# Finding the biaxial strain in the (001) plane that gives NiRu3 (Pmm2) a target in-plane stress

We determine, through calculations with r2SCAN in VASP, the biaxial strain in the (001) plane at which the in-plane stress of NiRu3 (Pmm2) equals -4.382 GPa within 0.900 GPa. Only the settings -1.5, -0.75, +0.75 and +1.5 % were available for the calculations, and any answer must be drawn from them.

The search opens with a run at +1.5 %, which gives 8.218 GPa. The value so far was too high. Because more stretching needs more tensile stress, the next run used +0.75 %, which gave 4.229 GPa. The straight line through the two latest points crosses the target at about -0.87 %, and the nearest available setting, -0.75 %, yields -4.437 GPa. The value is therefore acceptable, and the search concludes after three runs in total.

All of these runs are collected in the following table in the order in which they were carried out.

```
strain (%)  in-plane stress (GPa)
1.5                         8.218
0.75                        4.229
-0.75                      -4.437
```